Strain along [010] under uniaxial stress needed to reach a target mean nearest-neighbour distance in Nb4AsP3 (C2)

Using PBEsol in VASP, we determine at which strain along [010] under uniaxial stress the mean nearest-neighbour distance of Nb4AsP3 (C2) comes to 2.5348 Å, within 0.0005 Å. The runs were limited to 0, +1, +2 and +3 %, and any answer has to be chosen from among these settings.

A first calculation at 0 % yields 2.5247 Å. Because stretching a crystal usually moves its atoms apart, a result that is too low tells us which side to search on. The next run uses +2 % and gives 2.5320 Å. From the last two runs, a linear estimate places the target at roughly +2.8 %. The next run is at +3 %, the closest available setting, and yields 2.5346 Å. This meets the target within the tolerance, and the search stops after three runs.